### Screening of crystals that contain lithium for a target formation energy

Among 13 crystals that contain lithium, one with a formation energy of -0.952 eV/atom, within 0.090 eV/atom, is sought. The formation energy is calculated for one candidate at a time at the PBEsol level with VASP 6.6.1. Earlier calculations provide the volume per atom of every candidate, and these values are collected below.

\begin{tabular}{lr}
\hline
candidate & volume per atom (Å³) \\
\hline
LiGa2Ag (P2/m) & 15.7 \\
Li2TaSbO6 (R3) & 10.4 \\
RbLiO (Pnma) & 16.7 \\
LiScNbAlO6 (Pm) & 12.2 \\
LiAl7 (P-6m2) & 16.3 \\
Li2AlRh (F-43m) & 13.1 \\
Na2Li2ScNbN4 (Pm) & 11.7 \\
LiFeSe2 (I4\_1/amd) & 16.9 \\
LiSiBS4 (I-4) & 18.0 \\
LiTa2AgO6 (R32) & 11.4 \\
LiNO3 (R3m) & 11.1 \\
Li2H2SO (Pm) & 10.7 \\
LiZn (CsCl type) & 14.0 \\
\hline
\end{tabular}

Earlier results for crystals that contain lithium show that a larger volume per atom mostly goes with a higher formation energy, and this trend is used to guide the choice of candidates.

The first candidate, Li2H2SO, yields a formation energy of -1.111 eV/atom.

The value falls short of the target, so a candidate with a larger volume per atom is chosen. For LiNO3 (11.1 Å³), -0.994 eV/atom is obtained.

LiNO3 gives -0.994 eV/atom and thus meets the target, so no further candidates are calculated after two runs.